This search examines 12 crystals of space group C2/m for a Young's modulus of 308 GPa, with a tolerance of 10 GPa. Each candidate is calculated individually with PET-OMat-S, using UPET 0.3.1.

Values of the volume per atom from earlier calculations are listed below for all candidates.

| candidate | volume per atom (Å³) |
|---|---|
| CuAgPd2 | 15.06 |
| CoCu3 | 11.56 |
| Nb3Al8 | 16.24 |
| Ge4C | 18.53 |
| Ni3Au2Sn2 | 17.36 |
| LiFePd2O4 | 11.28 |
| SnPb5Se3S3 | 28.16 |
| YSc6InN8 | 12.15 |
| Re2W5 | 15.87 |
| Ti5Al3N8 | 9.24 |
| NbCr3C4 | 9.40 |
| Ru3OsP8 | 14.79 |

For crystals of space group C2/m, earlier results indicate that the Young's modulus is mostly lower where the volume per atom is larger. This trend is used to choose the next candidate. The search begins with Ni3Au2Sn2, which gives 64 GPa. This is too low, so a crystal with a smaller volume per atom is taken next. The choice is Ti5Al3N8, with a volume per atom of 9.24 Å³, and it gives 407 GPa. The last two results, joined by a straight line, point to a volume per atom of about 11.58 Å³. Calculation for the nearest remaining candidate, CoCu3 with 11.56 Å³, returns 160 GPa. Drawing a straight line through the two most recent results, one expects the target at a volume per atom of roughly 10.17 Å³. Among those left, NbCr3C4 (9.40 Å³) is nearest, and its result is 303 GPa. The search among the crystals is therefore complete, with this crystal meeting the target of 308 GPa.